Picking out one of the films that contain zinc by its ionisation energy

We are looking for a crystal among 11 films that contain zinc whose ionisation energy is 5.5 eV to within 0.1 eV. The ionisation energy is calculated for one candidate after another, using r2SCAN in VASP 6.6.1. The following table gives, for each candidate, the band gap found in earlier calculations.

| candidate | crystal structure | film | band gap (eV) |
|---|---|---|---|
| CaZnBiF(100) | P4/nmm | 8.4 Å | 0.36 |
| ZnPbSeS(10-10) | P6_3mc | 3.4 Å | 1.76 |
| Zn3SeS2(010) | Imm2 | 11.6 Å | 2.52 |
| Zn2BeS3(11-20) | P3m1 | 5.5 Å | 2.89 |
| Mg3ZnCd2Te6(010) | Cm | 20.4 Å | 2.13 |
| ZnCdTe2(11-20) | P3m1 | 4.4 Å | 2.87 |
| ZnHg2Te3(010) | Imm2 | 13.8 Å | 0.91 |
| ZnCd2Se2S(100) | I-4m2 | 10.5 Å | 1.83 |
| MgZnSeS(11-20) | P3m1 | 6.0 Å | 3.22 |
| ZnHgS2(11-20) | R3m | 5.9 Å | 1.90 |
| Zn3TeSeS(100) | Imm2 | 6.1 Å | 1.97 |

For films that contain zinc, earlier results show that the band gap and the ionisation energy mostly rise together, so that a larger band gap goes with a higher ionisation energy. We used this trend to pick the next candidate. The calculation for ZnCd2Se2S(100), the first candidate, gives 5.9 eV. That lies above the target, so we move to ZnPbSeS(10-10), which has a smaller band gap of 1.76 eV. The calculation gives 5.4 eV. This crystal fulfils the target of 5.5 eV. It is the one we were looking for, found after two runs.